At what pressure does the density of AlGaBN3 (Cm) reach 4.63 g/cm³, to within 0.02 g/cm³? We answer this with LDA calculations in CP2K. Calculations are available only at 0, 4, 8 and 16 GPa, so the answer has to be one of these settings.

The search opens with a run at 16 GPa, which gives 4.88 g/cm³. With the value too high, the relevant fact is that pressure raises the density. Accordingly the next run uses 8 GPa, giving 4.71 g/cm³.

A linear estimate based on the last two results gives about 4.2 GPa. The closest setting available is 4 GPa, and there the result is 4.62 g/cm³. This is within the tolerance, so the search ends here.